Setting the minimum direct gap of BaTiO3 (P4mm) by adjusting the biaxial strain in the (001) plane

The aim of this search is to find the biaxial strain in the (001) plane at which the minimum direct gap of BaTiO3 (P4mm) reaches 2.061 eV, within 0.020 eV. The question is answered with PBEsol calculations in Quantum ESPRESSO 7.5. It should be kept in mind that the runs are restricted to the settings -1.5, -0.75, 0, +0.75 and +1.5 %.

The search begins at +0.75 %, where the result is 2.153 eV. This is too high, and a single run does not show which way the setting should move, so a second run is made at +1.5 %. It gives 2.073 eV. This result lies close enough to the target, so no further runs are needed.